# A survey of crystals that contain caesium in pursuit of a target density

One at a time, 10 crystals that contain caesium are examined with PET-OMat-S+D3(BJ) in UPET to find a crystal whose density comes to 4.51 g/cm³, within 0.07 g/cm³.

Each candidate's mean atomic mass is known from the outset and appears in the table below.

```
candidate     structure  mean atomic mass (u)
CsRbAl2BrCl5       Imm2                  52.9
CsKGe2Cl6        P4/mmm                  53.0
Cs2Ag4IBrCl4         Pm                  87.2
CsRbGa2BrCl5       Imm2                  61.5
Cs2InAgBr6        Fm-3m                  96.8
CsInS3           P2_1/c                  68.8
CsRbIn2BrCl5       Imm2                  70.5
CsRbSiI5Br         Imm2                 106.8
CsNaPb2Cl6       P4/mmm                  78.3
CsSnI3           P4/mbm                 126.5
```

For crystals that contain caesium, earlier work suggests a general tendency: where the mean atomic mass is higher, the density is mostly higher as well. The search makes use of this. The search starts with CsNaPb2Cl6, which gives 3.51 g/cm³. Since the value is too low, the next candidate should have a higher mean atomic mass. CsRbSiI5Br, with 106.8 u, gives 4.54 g/cm³. This crystal fulfils the requirement, and no further candidates need to be examined.